The pressure required for CoPd (R-3m) to have a mean nearest-neighbour distance of 2.5868 Å, within a tolerance of 0.0020 Å, is found through a series of PBEsol calculations in GPAW. Calculations are available only at the settings 0, 3, 6, 9 and 12 GPa.

Starting at 0 GPa, the calculation returns 2.6103 Å. The value obtained so far is too high. Since pressure usually brings the atoms closer together, the next run uses 3 GPa, which gives 2.5986 Å.

The last two runs, joined by a straight line, point to roughly 6.0 GPa. At 6 GPa, the closest setting that can be used, the result is 2.5875 Å. The target of 2.5868 Å is thereby met within the tolerance, and the search ends after three runs.